## Search over biaxial strain in the (11-20) plane for a given volume per atom of Mg (hcp)

This search varies the biaxial strain in the (11-20) plane for Mg (hcp). The target volume per atom is 22.40 Å³, within 0.04 Å³. Each run is a calculation with vdW-DF-cx in SIESTA. Calculations can be done at -2.4, -1.6, -0.8 and 0 % and at no other setting.

First run at 0 %. Result: 22.88 Å³. Result so far: too high. From physics, stretching a crystal usually gives it more volume. The search therefore continues with -0.8 %, which gives 22.62 Å³. A linear estimate from the last two runs gives about -1.48 %. The run is made at -1.6 %, the nearest setting. Result: 22.38 Å³. This lies within the tolerance. The search is complete after three runs.

The table lists all runs in the order in which they were made.

| strain (%) | volume per atom (Å³) |
|---|---|
| 0 | 22.88 |
| -0.8 | 22.62 |
| -1.6 | 22.38 |